# Finding the strain along [1-100] under uniaxial stress that gives In4P3N (R3m) the wanted mean nearest-neighbour distance

At which strain along [1-100] under uniaxial stress does the mean nearest-neighbour distance of In4P3N (R3m) reach 2.412 Å, within 0.001 Å? I ran PBE calculations in the unnamed code to find out. The settings we could run are -3, -2, -1 and 0 %. Nothing in between was computed.

Starting at 0 % gives 2.430 Å. The value so far is too high. Since stretching a crystal usually moves its atoms apart, the next run goes to −2 %, which gives 2.418 Å.

A straight line through the last two runs reaches the target at about −3.0 %. The nearest available setting is −3 %, which gives 2.412 Å. That is within the tolerance, so the search stops here.